Using r2SCAN+D4 in VASP, we looked for the strain along [001] under uniaxial stress at which the volume per atom of ZnCdO2 (P4/mmm) comes to 11.678 Å³, allowing a deviation of 0.008 Å³. Calculations are available only at 0, +1.2, +2.4 and +3.6 %, so the answer is limited to these settings.

At 0 %, the starting point, the result is 11.586 Å³. The value so far is too low, and since stretching a crystal usually gives it more volume, the next run moved to +2.4 %, which gave 11.682 Å³. The target, 11.678 Å³, is thus reached within the tolerance after two runs, and the search ends. By interpolation between the runs, 11.678 Å³ itself corresponds to about +2.30 %.